## Pressure and the minimum direct gap of ScGe2SbTe5 (P3m1)

The pressure required for ScGe2SbTe5 (P3m1) to have a minimum direct gap of 0.15 eV, within a tolerance of 0.01 eV, is found through a series of TASK calculations in GPAW. The crystal structures were relaxed beforehand with r2SCAN+rVV10. Calculations are available only at the settings 0, 1, 2 and 3 GPa.

The first run, at 0 GPa, gives 0.40 eV.

The value from the first run, made at the end of the available range, is too high. The search accordingly moves to the settings that remain on one side, beginning with 2 GPa, which gives 0.23 eV.

A straight line through the last two runs reaches the target at about 2.9 GPa. The nearest available setting is 3 GPa, which gives 0.15 eV.

With the result inside the tolerance, the search is complete after three runs.

All runs described above appear in the table below, in the order of their execution.

```
pressure (GPa)  minimum direct gap (eV)
0                                  0.40
2                                  0.23
3                                  0.15
```